Biaxial strain in the (001) plane required for a given minimum direct gap of Al3GaIn2N6 (Cm)

Calculations with HSE06@PBE in GPAW determine which biaxial strain in the (001) plane brings the minimum direct gap of Al3GaIn2N6 (Cm) to 2.572 eV, within 0.005 eV. The structures used here come from a prior relaxation with PBE. For this search, runs are limited to -1.5, -0.75, 0, +0.75 and +1.5 %.

Run 1 is made at 0 %. Result: 2.550 eV.

This is below the target. One run does not show which direction raises the value, so a second run is made at +0.75 %. It gives 2.524 eV.

A straight line through the two latest results gives about −0.63 %. The nearest setting that can be used is −0.75 %. It gives 2.572 eV.

The value is within the tolerance. The search ends.